Biaxial strain in its plane as a handle on the ionisation energy of InSe (single layer)

In this exercise, the biaxial strain in its plane is varied until the ionisation energy of InSe (single layer) lies within 0.01 eV of 6.10 eV. The ionisation energy is calculated with LDA in PySCF. Before these calculations, the structures had been relaxed with another method, PBE. For this exercise, the available settings are limited to -1.5, -0.75, 0, +0.75 and +1.5 %.

The first run, at 0 %, gives 6.06 eV. This is too low, and a single run does not show which way to go, so a second run is made at −0.75 %. It gives 6.10 eV. With this, the result is within the tolerance and we stop after two runs.